Using VASP with PBEsol, several runs were made to find the strain along [0001] under uniaxial stress at which ScAlGa2O6 (R3) has a mean nearest-neighbour distance of 1.928 Å, allowing a difference of 0.001 Å. Only a fixed set of settings is available for the runs, namely -2.4, -1.2, 0, +1.2 and +2.4 %.

The search starts at 0 %, where the result is 1.924 Å.

The current result is too low. From physics it is known that stretching a crystal usually moves its atoms apart. Following this, the next run used +2.4 % and gave 1.928 Å. With this value inside the tolerance, the search is finished.